# Adjusting the mean nearest-neighbour distance of MnSnN2 (P3m1) by varying the biaxial strain in the (0001) plane

At which biaxial strain in the (0001) plane does the mean nearest-neighbour distance of MnSnN2 (P3m1) reach 1.943 Å, within 0.001 Å? This is answered by calculations with rev-vdW-DF2 in VASP. The possible settings for a run are limited to -1.5, -0.75, 0, +0.75 and +1.5 %, so the answer has to be found among these values.

A first calculation at 0 % returns 1.930 Å.

So far the result is too low. It is known that stretching a crystal usually moves its atoms apart. The search therefore continues with +1.5 %, and the calculation returns 1.942 Å.

With this the target of 1.943 Å is met within the tolerance, and the search is complete.